## Finding the strain along [010] under uniaxial stress at which In3Cu7 (C2) reaches a target density

Calculations with PET-OMAD-S in UPET were used to determine the strain along [010] under uniaxial stress at which In3Cu7 (C2) attains a density of 9.224 g/cm³, within 0.005 g/cm³. Within this study, runs can be made at -2, -1, 0, +1 and +2 % and at no other setting.

Starting from +1 %, we obtain 9.171 g/cm³.

At this stage the result was too low. It is known that stretching a crystal usually lowers its density, so -1 % was chosen next, giving 9.223 g/cm³. No further settings were tried, as this value falls within the tolerance. The search thus required two runs.